## Searching crystals of two elements for a chosen mean nearest-neighbour distance

In this example, the question is which of 10 crystals of two elements has a mean nearest-neighbour distance of 2.76 Å, within 0.03 Å. We calculate the mean nearest-neighbour distance for one candidate at a time, using PBE in VASP 6.6.1.

We already know the mean atomic mass of all candidates. It is listed below.

| candidate | structure | mean atomic mass (u) |
|---|---|---|
| Co3Au | Cu3Au type | 93.4 |
| CuMo3 | Cu3Au type | 87.8 |
| Al5Ni | C2/m | 32.3 |
| WO3 | P2_1/c | 58.0 |
| YPt | Pnma | 142.0 |
| WN | NiAs type | 98.9 |
| AgI | CsCl type | 117.4 |
| WMo6 | C2/m | 108.5 |
| Ag3Ru | Cu3Au type | 106.2 |
| PtRu5 | Pmmm | 116.7 |

Here a trend helps: among crystals of two elements, a higher mean atomic mass mostly goes with a larger mean nearest-neighbour distance, according to earlier results. This guides which candidate to try next.

1. First on the list is Al5Ni, which gives a mean nearest-neighbour distance of 2.66 Å.
2. Because the result is too low, we choose WO3, whose mean atomic mass of 58.0 u is higher. Its result is 1.81 Å.
3. This time the rule of thumb did not hold: WO3 took us further from the target. Clearly the mean atomic mass is not the only factor, so we go on. Because the result is too low, we choose YPt, whose mean atomic mass of 142.0 u is higher. Its result is 2.89 Å.
4. That is too high, so next is a crystal with a lower mean atomic mass: AgI, at 117.4 u. It gives 3.34 Å.
5. The result for AgI moved away from the target, against the rule of thumb. So mean atomic mass is not all that counts, and the search continues. Because the result is too high, we choose CuMo3, whose mean atomic mass of 87.8 u is lower. Its result is 2.75 Å.

This is the crystal we were looking for, so the search is finished.